# Choosing among crystals of three elements by their band gaps

Which of 15 crystals of three elements has a band gap of 3.34 eV, within 0.10 eV? The band gap is calculated with BLYP+D3(BJ) in SIESTA, one candidate at a time. The volume per atom of the candidates, from earlier calculations, is as follows.

| candidate | volume per atom (Å³) |
|---|---|
| ZnSiO3 (R3c) | 8.6 |
| In3SbAs2 (Cmc2_1) | 31.1 |
| Ga4Se3S (R3m) | 23.8 |
| Ag3PS4 (I-42m) | 21.7 |
| Ga2SeS (P6_3mc) | 23.0 |
| SrCaH4 (Pmc2_1) | 12.7 |
| MgHg4Te5 (I-4m2) | 33.8 |
| SrSnO3 (cubic perovskite) | 14.0 |
| In2SeS (R3m) | 28.1 |
| MgHg4Se5 (I-4m2) | 28.1 |
| In3As2P (Cmc2_1) | 28.2 |
| In2TeSe (P-6m2) | 32.3 |
| MgHg4S5 (I-4m2) | 24.9 |
| NaNO2 (Imm2) | 12.9 |
| Ga7Sb4P3 (R3m) | 25.5 |

The choice is guided by earlier results for crystals of three elements, in which a larger volume per atom mostly comes with a smaller band gap.

1. First, In2SeS is calculated. The result is 0.29 eV.
2. The value falls short of the target, which points to a crystal with a smaller volume per atom. ZnSiO3 has 8.6 Å³, and its calculation gives 3.77 eV.
3. The linear estimate from the last two results is a volume per atom of about 11.0 Å³. Of the crystals left, SrCaH4, at 12.7 Å³, is nearest, and it gives 3.39 eV.

The search is therefore complete after three runs, and this crystal is the answer.